# Volume per atom of CaAl2Ge2 (P-3m1) as a function of strain along [0001] under uniaxial stress

The strain along [0001] under uniaxial stress is sought at which the volume per atom of CaAl2Ge2 (P-3m1) comes to 21.38 Å³, within 0.02 Å³. The volume per atom is calculated with PET-OMAD-S in UPET 0.3.1. The admissible settings are -0.8, 0, +0.8 and +1.6 %, and no others.

Run 1 (-0.8 %): 21.04 Å³.

The value is too low. Given that stretching a crystal usually gives it more volume, the appropriate next setting is 0 %. The run with 0 % gives 21.15 Å³.

The last two runs, joined by a straight line, put the target near +1.67 %. Run at +1.6 %, the closest available: 21.37 Å³.

That meets the target of 21.38 Å³ within the tolerance, so no further run is needed.